A transverse speed of sound of 2.517 km/s, within 0.090 km/s, is sought among 15 crystals of space group P-4m2, calculating the candidates one by one with PET-OMAD-S in UPET.

For all candidates, the mean atomic mass is known in advance:

| candidate | mean atomic mass (u) |
|---|---|
| GaAlAs2 | 62 |
| MgHgSe2 | 96 |
| GaAl3As4 | 56 |
| InBSb2 | 92 |
| GaAlN2 | 31 |
| Ta5Pt2W | 185 |
| LuZnAlC2 | 58 |
| Hg4Se3S | 134 |
| Cd2TeSe | 108 |
| La2ZnAgSb4 | 117 |
| GaAlP2 | 40 |
| B2SbAs | 55 |
| SiGe3 | 61 |
| Al3InSb2As2 | 74 |
| LuYPt2Sb2 | 150 |

In crystals of space group P-4m2, as earlier results show, the transverse speed of sound mostly falls as the mean atomic mass rises, being lower where the mean atomic mass is higher, and the choice follows this.

The first candidate is SiGe3, with a transverse speed of sound of 3.031 km/s. Too high. Moving to a higher mean atomic mass, the next candidate is Al3InSb2As2 (74 u), which gives 2.533 km/s. This crystal matches the target, and the search ends here.